**Search over biaxial strain in the (0001) plane for a target volume per atom of Si2Ge3Sn (P3m1)**

At which biaxial strain in the (0001) plane does the volume per atom of Si2Ge3Sn (P3m1) come to 23.4 Å³, within 0.1 Å³? Runs with r2SCAN in VASP were made to find out. Only the settings -0.5, 0, +0.5 and +1 % were available for the runs.

A first run at +0.5 % gave 23.8 Å³.

The next setting, 0 %, was chosen on the side indicated by the fact that stretching a crystal usually gives it more volume, as the value so far was too high. It gave 23.6 Å³.

The last two runs, joined by a straight line, met the target near -0.50 %. The next run used -0.5 %, as near as was available, and gave 23.4 Å³.

This was close enough to 23.4 Å³, and the search was closed after three runs.

The following table lists the runs in the order they were made.

```
strain (%)  volume per atom (Å³)
0.5                         23.8
0                           23.6
-0.5                        23.4
```